Search for the strain along [0001] under uniaxial stress that gives TaNbN2 (P-6) a target volume per atom

The strain along [0001] under uniaxial stress is to be found at which TaNbN2 (P-6) has a volume per atom of 11.43 Å³, within 0.01 Å³. Calculations are done with PBEsol in VASP. Runs can be performed at the following settings only: 0, +1, +2 and +3 %.

The first run is made at 0 %. Result: 11.25 Å³. So far the result is too low. It is known that stretching a crystal usually gives it more volume. The next setting was therefore +1 %, which gave 11.31 Å³.

A straight line through the last two runs reaches the target at about +3.0 %. The nearest available setting, +3 %, gives 11.43 Å³. With this, the target of 11.43 Å³ is matched within the tolerance. The search ends here.